Calculations with PBE+D3(BJ), performed in VASP, are used to determine the pressure at which W2Te3Se (P3m1) attains a lattice parameter c of 13.3918 Å, to within 0.0500 Å. The set of settings at which calculations were possible is limited to 0, 2, 4 and 6 GPa.

The first calculation, at 0 GPa, gives 13.4984 Å. The value obtained so far is too high. Since pressure usually shortens the lattice parameters, the next run uses 2 GPa, which gives 13.2446 Å. No setting satisfies the requirement. The target, 13.3918 Å, falls between the results obtained with the neighbouring settings 0 GPa and 2 GPa, and neither is within the tolerance. Setting 0 GPa comes nearest, with 13.4984 Å. Interpolating linearly between the two gives approximately 0.8 GPa.